This section shows how the share of Br replaced by I needed for a lattice parameter a of 5.819 Å in Cs2SnPbBr6 (P4/mmm) can be found by calculation. We accept a deviation of 0.020 Å and use PBEsol in VASP. Only the settings 0, 66.7, 83.3 and 100 % are available for the calculations.

The first run, at 83.3 %, gives 6.105 Å. The result exceeds the target. With only one point, the right direction is unknown, so a second calculation follows at 0 %. It gives 5.812 Å. Since this value is close enough to the target of 5.819 Å, the search is complete. It took two runs.